The task is to find the pressure at which the mean nearest-neighbour distance of ZrCl4 (P2/c) reaches 2.389 Å, within 0.001 Å. This is determined by calculations with r2SCAN+D3(BJ) in GPAW. Permitted settings for the runs: 0, 1.5, 3 and 6 GPa.

At 1.5 GPa, the calculated value is 2.382 Å.

So far the value is too low. It is known that pressure usually brings the atoms closer together. The next setting is therefore 0 GPa, which gives 2.389 Å. This meets the target of 2.389 Å within the tolerance, and the search stops here.